**Tuning the strain normal to the plane of InCu7O4 (C2/m) by biaxial strain in the (001) plane**

Task: find the biaxial strain in the (001) plane at which the strain normal to the plane of InCu7O4 (C2/m) reaches -0.653 %, within 0.200 %. Calculations with MACE-MPA-0 in MACE. Runs are available only at -1, -0.5, +0.5 and +1 %.

The first calculation, at -0.5 %, gives 0.802 %. The result is too high, and a crystal that is stretched in a plane usually gets thinner across it. That points to +1 %, which was run next and gives -1.578 %. From a linear fit to the last two runs, target near +0.42 %. Closest setting +0.5 % gives -0.785 %. That meets the tolerance. No further runs needed.